The question is which of 14 crystals of space group R3m has a minimum optical phonon frequency of 36.43 cm⁻¹, within 4.00 cm⁻¹. To answer it, the minimum optical phonon frequency is calculated with LDA in GPAW, one candidate after the other.

Already available for all candidates is the mean atomic mass, shown in the table.

```
candidate  mean atomic mass (u)
ZnHgS2                    82.52
ZnCdTe2                  108.25
GaAlAs2                   61.64
MgZnSe2                   61.91
CdHgSeS                  106.01
ZnGeN2                    41.51
AlAgSeS                   61.47
GaTlAsP                   95.00
GaInSbAs                  95.31
SiGe3                     61.49
MgPbSe2                   97.36
ZnHgSe2                  105.98
Al2CS                     24.51
CdPbTeSe                 131.55
```

Among crystals of space group R3m, a higher mean atomic mass mostly goes with a lower minimum optical phonon frequency, according to earlier results. The search uses this to choose the next candidate.

The search begins with GaAlAs2. Its minimum optical phonon frequency is 63.92 cm⁻¹. Too high. A higher mean atomic mass should help, so ZnHgS2 (82.52 u) comes next and yields 38.91 cm⁻¹. The result is close enough to 36.43 cm⁻¹, so this crystal is the one the search was looking for.